Among 11 crystals that contain aluminium, the aim is to find one with a formation energy of -2.34 eV/atom, within 0.09 eV/atom, calculating one candidate at a time with PBEsol in VASP. For each candidate, the mean nearest-neighbour distance is already known from earlier calculations and is given in the following table.

| candidate | mean nearest-neighbour distance (Å) |
|---|---|
| ScAl2InAs4 (P4/mmm) | 2.6961 |
| AlIn4P4N (R3m) | 2.3952 |
| MgAlInO4 (R3m) | 1.9438 |
| Ta2Al3 (I4/mmm) | 2.8000 |
| ZrAlMo4N6 (P-3m1) | 2.1331 |
| Y5AlAs6 (P-6m2) | 2.7579 |
| YAl2N3 (Immm) | 2.0673 |
| HfNbAl6 (Cmmm) | 2.7255 |
| ScAl2InN4 (P3m1) | 1.9653 |
| Sc3Al3Ga2N8 (Cmm2) | 1.9566 |
| AlIn3SbN3 (R3m) | 2.1064 |

Earlier results for crystals that contain aluminium show that those with a larger mean nearest-neighbour distance mostly have a higher formation energy. This guides the choice among the candidates.

1. With MgAlInO4 as the first candidate, the result is -2.50 eV/atom.
2. With the value too low, ScAl2InN4 follows, having a larger mean nearest-neighbour distance of 1.9653 Å. It gives -1.11 eV/atom.
3. To bring the value down, the next candidate is Sc3Al3Ga2N8, whose mean nearest-neighbour distance is smaller at 1.9566 Å. The result is -1.30 eV/atom.

Taken together, the three runs narrow the expected mean nearest-neighbour distance of the wanted crystal to the range between 1.9438 Å and 1.9566 Å, with -2.34 eV/atom as the aim. None of the candidates not yet tried lies in that range, so the search stops here. The closest value obtained was -2.50 eV/atom, for MgAlInO4.